This section determines the biaxial strain in the (001) plane at which the mean nearest-neighbour distance of GaBAs2 (P-4m2) equals 2.219 Å to within 0.003 Å, using LDA calculations in GPAW. Calculations can be carried out only at -2.4, -1.2, 0, +1.2 and +2.4 %.

The search begins at 0 %, where the value is 2.195 Å. The current value is too low. It is known that stretching a crystal usually moves its atoms apart. The search therefore moves to +1.2 %, which yields 2.208 Å. The straight line through the two most recent results meets the target at roughly +2.2 %. At +2.4 %, the nearest setting that can be used, the calculation gives 2.220 Å. The target, 2.219 Å, is thus reached within the tolerance after three runs.